This search aims to identify, among 12 crystals that contain germanium, one whose band gap equals 1.950 eV within 0.200 eV. The band gap of each candidate is computed individually with PBEsol in Quantum ESPRESSO 7.5. The crystal structures had been relaxed with LDA beforehand. The candidates are listed below together with their mean atomic mass, which is known in advance.

| candidate | structure | mean atomic mass (u) |
|---|---|---|
| Ti2Ni2SiGe | Pmn2_1 | 52.31 |
| Si4GeC5 | R3m | 24.50 |
| Si3Ge5 | R3m | 55.93 |
| SiGe7 | R3 | 67.06 |
| GeO2 | rutile | 34.88 |
| NiPdSiGe | Pm | 66.46 |
| Si2GeO6 | C222 | 24.98 |
| Mg4SiGe3N8 | P1 | 28.45 |
| Cs2Ge2I3Br3 | Cm | 103.15 |
| Mg4Si3GeN8 | P1 | 22.89 |
| PtGe | P2_13 | 133.86 |
| Si2GeN4 | R3m | 26.40 |

The choice of the next candidate is guided by earlier results for crystals that contain germanium, in which a higher mean atomic mass is mostly accompanied by a smaller band gap. The search starts with Ti2Ni2SiGe, for which the calculation gives 0.000 eV. To bring the result up, a candidate with a lower mean atomic mass is needed. The next calculation is for Mg4Si3GeN8, with a mean atomic mass of 22.89 u, and gives 3.874 eV. A linear estimate through the last two points indicates a mean atomic mass of about 37.50 u for the target. The remaining candidate nearest to this is GeO2, at 34.88 u, which gives 1.896 eV. This lies within the tolerance, and the crystal is accordingly the one being looked for.